We seek the pressure for which the calculated lattice parameter c of GaInO3 (C2/m) equals 6.6598 Å within 0.0060 Å. All runs use PET-OMAD-S in UPET 0.3.1. For this question, the available settings are 0, 2, 4, 6 and 8 GPa only.

Starting at 0 GPa, the calculation gives 6.7461 Å. Result so far: too high. Physical basis for the next step: pressure usually shortens the lattice parameters. Next setting: 2 GPa, giving 6.7078 Å. A straight line through the last two runs reaches the target at about 4.5 GPa. The nearest available setting is 4 GPa, which gives 6.6733 Å. Continuing in the same direction, the next run is at 6 GPa, giving 6.6418 Å. Results for the neighbouring settings 4 GPa and 6 GPa enclose the target of 6.6598 Å, but no available setting lies within the tolerance. The best result is that of 4 GPa: 6.6733 Å. A linear estimate places the target at about 4.9 GPa.